A minimum direct gap of 3.341 eV, within 0.090 eV, is the target for a search among 9 crystals of space group R3m. Each candidate is calculated in turn with EV93 in VASP. Before these calculations, the structures were relaxed with r2SCAN.

Known values of mean atomic mass for all candidates are given in the following table.

```
candidate	mean atomic mass (u)
MgCd4Te3Se2	101.47
Cd4HgTe3Se2	119.10
ZnCd4Te3Se2	105.58
ZnS	48.72
Zn2CdHgSe4	94.96
Zn2CdHgTe4	119.27
Ga2O3	37.49
Zn2CdHgS4	71.50
SiC	20.05
```

Among crystals of space group R3m, a higher mean atomic mass has mostly gone with a smaller minimum direct gap in earlier results. The choice of candidate is guided by this. A value of 1.275 eV is calculated for the first candidate, Zn2CdHgS4. With the result too low, SiC is calculated next, as its mean atomic mass of 20.05 u is lower. The value obtained is 3.364 eV. The target of 3.341 eV is met, so this is the crystal that was looked for.